# Locating a wanted Young's modulus among crystals that contain yttrium

This entry identifies which of 10 crystals that contain yttrium has a Young's modulus of 107 GPa, within 9 GPa. It calculates the Young's modulus for one candidate at a time with MACE-MPA-0 in MACE 0.3.16. Each candidate already has a calculated volume per atom from earlier work, listed here:

```
candidate     structure  volume per atom (Å³)
YNbCd2O6             Cc                15.363
Y3Ta2Al3O14          C2                14.153
Y4HfTi2SnO14       C2/m                12.609
YSc3AlGaN6           C2                11.392
Y3Sc2GaN6          C2/m                12.969
CeYIr6B4         P6/mmm                13.590
YZnAlPd           F-43m                18.424
YTaWMo3             R3m                18.369
Y2SiSnO7             Cm                14.770
YAlGaBiO6            R3                11.602
```

Earlier results for crystals that contain yttrium show that those with a larger volume per atom mostly have a lower Young's modulus. This guides the choice of candidates.

The first candidate is CeYIr6B4. Its Young's modulus is 307 GPa. That is too high, so the next candidate has a larger volume per atom: YZnAlPd, with a volume per atom of 18.424 Å³. It gives 22 GPa. The value is too low, so Y2SiSnO7, with a smaller volume per atom of 14.770 Å³, comes next and gives 99 GPa. The search ends here, after three runs, with this crystal as the answer.